# Worked exercise: searching crystals that contain aluminium for a given bulk modulus

There are 10 candidates, all of them crystals that contain aluminium. We want one with a bulk modulus of 69 GPa, accurate to 6 GPa. The calculations use PET-OMAD-S, run in UPET 0.3.1. The table lists the formation energy of each candidate. These values come from earlier calculations.

\begin{tabular}{lrr}
\hline
candidate & structure & formation energy (eV/atom) \\
\hline
YSc2Al3N6 & P3m1 & -1.562 \\
Al3Ga2Sb2As3 & Cm & -0.243 \\
Al3Ga2InSb6 & P1 & -0.104 \\
Ca2AlSb & Amm2 & -0.620 \\
Al6Cu3Ir & P3m1 & -0.382 \\
YScAl2N4 & P2/m & -1.517 \\
Al2AsP & P2\_1/m & -0.228 \\
Nb3Al3N8 & R-3m & -1.066 \\
Al3PtRh2 & Cmmm & -1.050 \\
Sc2V2AlGaAs2 & P2\_1 & -0.501 \\
\hline
\end{tabular}

Earlier results give us a guide for crystals that contain aluminium. In them, the formation energy and the bulk modulus mostly move in opposite directions. So a higher formation energy points to a lower bulk modulus.

The first candidate is Al3Ga2InSb6. Its bulk modulus comes out as 49 GPa. This is too low. So we choose a crystal with a lower formation energy: Al2AsP, with -0.228 eV/atom. It gives 67 GPa. The tolerance is met. We have found the crystal after two runs.